Using VASP with SCAN, we search for the biaxial strain in the (0001) plane at which the minimum direct gap of Al3In2As2P3 (R3m) equals 1.872 eV within 0.010 eV. Structural relaxation was done beforehand, with PBEsol. The runs are restricted to 0, +0.8, +1.6 and +2.4 %, and no other settings can be used.

We start at +1.6 %, which gives 1.807 eV. The value is too low. A second run, at +2.4 %, is needed to see which direction helps, and it gives 1.656 eV. The value moved away from the target. Trying +0.8 %, on the other side, gives 1.872 eV. This result is close enough to the target, so no further runs are needed.